Selection among crystals that contain iodine by maximum zone-centre phonon frequency without LO shift

Which of 17 crystals that contain iodine has a maximum zone-centre phonon frequency without LO shift of 58.2 cm⁻¹ within 9.0 cm⁻¹? Candidates are calculated one at a time with PET-MAD-S 1.6 in UPET.

Each candidate's mean atomic mass is available in advance, as listed:

```
candidate          structure  mean atomic mass (u)
NaSr2SiI                P4mm                    71
NaInICl               P4/mmm                    75
K2SnPbI6              P4/mmm                   117
BaSrI2F2                R-3m                    86
Ge4P2IBr                  Cm                    70
KGeI3       cubic perovskite                    98
Cd2SbI                P4/mmm                   118
Mg2IBr3                P-6m2                    69
Cu2ICl                  P3m1                    72
Li6MgI8                Fm-3m                    72
KPbIBrCl                Pmmm                    98
Cs2LiInI6             P4/mmm                   115
Ca3AsI3                Pm-3m                    82
Ag3SI                     R3                    97
Mg2PI                   P3m1                    52
CsRbSnI5Br              Imm2                   117
CsI                rock salt                   130
```

Guide for crystals that contain iodine: a higher mean atomic mass mostly means a lower maximum zone-centre phonon frequency without LO shift, according to earlier results.

Starting with NaInICl, the calculated maximum zone-centre phonon frequency without LO shift is 173.1 cm⁻¹. Since the value exceeds the target, K2SnPbI6 is chosen next for its higher mean atomic mass of 117 u. Result: 127.0 cm⁻¹. The last value is too high. Moving to a higher mean atomic mass, the next candidate is CsI, with 130 u. It gives 62.0 cm⁻¹. This is the crystal sought, and the search ends.